**On the band gap of crystals of four elements and the choice of a crystal with a set value**

Among 13 crystals of four elements, a crystal with a band gap of 0.872 eV, within 0.080 eV, was sought by calculating the band gap of one candidate after another with r2SCAN+SOC in VASP. Before the calculations, the structures were relaxed with PBE.

The table below gives the known mean atomic mass of every candidate.

| candidate | structure | mean atomic mass (u) |
|---|---|---|
| Cs2Mg2BiSb | P4mm | 107.53 |
| K2Mg2BiSb | P4mm | 76.26 |
| Ba3ZrSn2O9 | P4/mmm | 58.98 |
| Sn5Te2SeS2 | I4mm | 99.18 |
| Cs2ZrAsP | Immm | 92.59 |
| HfSi4GeN8 | I-4 | 33.97 |
| Si4GePbN8 | I-4 | 36.02 |
| Rb2Mg2BiSb | P4mm | 91.71 |
| WMoSi2Ge2 | P4mm | 80.20 |
| NaBiSeS | R3m | 85.75 |
| NaPSeS | R3m | 41.25 |
| NaAsSeS | R3m | 52.24 |
| GaInCdO4 | R3m | 51.56 |

In earlier results for crystals of four elements, the band gap mostly falls as the mean atomic mass rises, and this relation guided which candidate came next.

The initial candidate, Si4GePbN8, has a calculated band gap of 2.034 eV. This is too high, so a crystal with a higher mean atomic mass is taken next: K2Mg2BiSb, with a mean atomic mass of 76.26 u. It gives 0.906 eV. This crystal is therefore the one that was sought, and the search ended there.